# Which of the crystals of three elements reaches a given maximum zone-centre phonon frequency without LO shift

We calculate the maximum zone-centre phonon frequency without LO shift of 14 crystals of three elements one by one with r2SCAN+D3(BJ)-ATM in the unnamed plane-wave code until one reaches 684.9 cm⁻¹ within 30.0 cm⁻¹.

Each candidate comes with a known mean atomic mass, collected in the table below.

\begin{tabular}{lrr}
\hline
candidate & structure & mean atomic mass (u) \\
\hline
Au2BrF & I4\_1md & 123.2 \\
SiSeS & P3m1 & 46.4 \\
CdZnS2 & P-4m2 & 60.5 \\
La4Se3N2 & Pnnm & 91.2 \\
MgGeO3 & R-3 & 29.0 \\
NbPO4 & Cmcm & 31.3 \\
GaAlP2 & P3m1 & 39.7 \\
NbAlO4 & Pbcn & 30.6 \\
Al2AsP & Pmn2\_1 & 40.0 \\
LiNbS3 & R3c & 39.2 \\
HfTiN2 & Pmmn & 63.6 \\
WMoS4 & P-6m2 & 68.0 \\
Sc4AlN5 & C2/m & 27.7 \\
H16Se2C11 & P-1 & 10.6 \\
\hline
\end{tabular}

Earlier results for crystals of three elements show that those with a higher mean atomic mass mostly have a lower maximum zone-centre phonon frequency without LO shift. This guides the choice of candidates.

1. For the first candidate, WMoS4, the calculation yields 472.9 cm⁻¹.
2. We continue with HfTiN2, whose mean atomic mass is lower at 63.6 u, because the last result is too low. This yields 687.8 cm⁻¹.

The result matches the target within the tolerance, which identifies this crystal as the one sought.